We search 10 crystals of space group Pmc2_1 for a Young's modulus of 45.8 GPa, within 7.0 GPa, running PET-MAD-S 1.6 in UPET for one candidate at a time. Earlier calculations give the following values of mean nearest-neighbour distance for the candidates:

| candidate | mean nearest-neighbour distance (Å) |
|---|---|
| In2PN | 2.274 |
| ScHfB2 | 2.153 |
| ZrVSi2 | 2.486 |
| Pd2SiGe | 2.464 |
| SrLi2CdSb2 | 2.911 |
| PtIrGe2 | 2.473 |
| Ga2PN | 2.074 |
| Th2SiGe | 2.849 |
| Al2PN | 2.031 |
| Na2SrCdSb2 | 3.092 |

We choose candidates with one rule in mind: in earlier results for crystals of space group Pmc2_1, those with a larger mean nearest-neighbour distance mostly had a lower Young's modulus.

We start with ZrVSi2. Its Young's modulus comes out as 232.6 GPa. The last value is too high. A larger mean nearest-neighbour distance points to Na2SrCdSb2, at 3.092 Å, which gives 39.9 GPa. The result is close enough to 45.8 GPa, so we have found the crystal we were after.